This workflow searches 16 crystals of three elements for one whose Debye temperature equals 351.09 K to within 10.00 K, calculating candidates one after another with MACE-MPA-0 in MACE. The following table gives the mean nearest-neighbour distance of the candidates, taken from calculations made earlier.

```
candidate,structure,mean nearest-neighbour distance (Å)
TiTaCo,P3m1,2.5796
Ba4Se3S,Pm-3m,3.3108
Fe3Ni3Sn2,P-6m2,2.5383
La5ScO9,R3,2.2732
Ca2LiIn,Heusler,3.3617
Nb2FePt3,R-3m,2.6589
Cd2GeO4,I-42d,1.9137
HfTaSi,Ima2,2.6695
RhIrW6,Pm-3,2.5513
AlFeMo,I4mm,2.4989
MgSc2O4,R3m,2.0370
K2TaI6,Fm-3m,3.0826
Nb3W2Mo,P3m1,2.7927
Hg3Te2Se,P3m1,2.8019
Cd3Hg2Te5,R3m,2.8766
TaVN,Cm,2.0357
```

Since, among crystals of three elements, the Debye temperature has mostly been lower where the mean nearest-neighbour distance is larger, the workflow takes this into account when choosing the next candidate.

1. For AlFeMo, the first crystal calculated, the Debye temperature is 456.99 K.
2. Since the result lies above the target, a crystal with a larger mean nearest-neighbour distance is taken next: Cd3Hg2Te5, at 2.8766 Å, which gives 144.17 K.
3. From the last two points, a linear estimate suggests a mean nearest-neighbour distance of roughly 2.6268 Å. The candidate nearest to this is Nb2FePt3, with 2.6589 Å, and its result is 360.06 K.

The result matches the target of 351.09 K within the tolerance, so the search stops with this crystal.